Calculations with PBEsol in VASP are used to answer one question: at which biaxial strain in the (0001) plane does AgInTe2 (P3m1) reach a mean nearest-neighbour distance of 2.722 Å, within 0.002 Å? The choice is restricted. Runs are possible at -1.6, -0.8, 0, +0.8 and +1.6 %, and not at values in between.

Our first run is at +1.6 %. It yields 2.759 Å. Here the result is too high. Since stretching a crystal usually moves its atoms apart, we can tell where to look rather than guess. The next run uses 0 %, and it yields 2.739 Å. A linear estimate from the last two runs puts the target at about -1.36 %. The closest setting we can use is -1.6 %, and it gives 2.721 Å. This meets the target of 2.722 Å within the tolerance. The search took three runs.

The runs described so far are gathered below. Each row is one run, listed in the order in which it was made.

```
strain (%),mean nearest-neighbour distance (Å)
1.6,2.759
0,2.739
-1.6,2.721
```